The aim is to find the pressure that brings the lattice parameter a of BeTe (zinc blende) to 5.502 Å, to within 0.008 Å. Calculations use PBEsol in VASP 6.6.1. Only the settings 0, 2, 4 and 6 GPa are available for runs.

First, at 0 GPa: 5.612 Å. So far the result is too high. Given that pressure usually shortens the lattice parameters, 4 GPa is the natural next step, and it gives 5.503 Å. Since this falls within the tolerance, no further run is needed.